## The biaxial strain in the (001) plane at which CeO2 (fluorite) reaches the wanted in-plane stress

In this part we want to find the biaxial strain in the (001) plane at which the in-plane stress of CeO2 (fluorite) reaches 3.394 GPa, within 0.600 GPa. To answer this we ran calculations with r2SCAN in VASP 6.6.1. The calculations could be done at -1.5, -0.75, +0.75 and +1.5 % only.

The first run, at −0.75 %, gives −3.122 GPa. So far the value is too low. We know that more stretching needs more tensile stress, so the next step was +0.75 %, which gave 2.994 GPa. This meets the target of 3.394 GPa within the tolerance, which ends the search.